**Determination of the pressure at which WMo3Te5S3 (Pm) attains a target lattice parameter a**

The pressure at which the lattice parameter a of WMo3Te5S3 (Pm) reaches 5.7673 Å, within 0.0040 Å, was sought by calculations at the rev-vdW-DF2 level with VASP. The accessible settings are restricted to 0, 1, 2, 3 and 4 GPa, and no runs are possible at any other value.

The starting point was 2 GPa, for which 5.7855 Å was found. So far the result is too high. It is known that pressure usually shortens the lattice parameters. Accordingly, 3 GPa is chosen as the next setting, and 5.7648 Å is obtained. The tolerance is met, and the search is concluded with two runs in total. By interpolation between the runs, exactly 5.7673 Å would be reached at about 2.88 GPa.